I search for the number of layers that gives GeS (Pnma) a minimum direct gap of 1.479 eV (tolerance 0.010 eV), calculating with rVV10 in the unnamed plane-wave code. Runs are possible at 1, 2, 3 and 4 layers only, so I have to work with those points.

At 2 layers the first run gives 1.579 eV. That is too high, and one run does not tell me which way to move, so I try 1 layer next. It gives 1.837 eV. Moving this way makes it worse, so the next run is at 3 layers instead. Result: 1.509 eV. Still short of the target in the same direction, so next is 4 layers. Result: 1.472 eV. That is within the tolerance, so I stop here after four runs.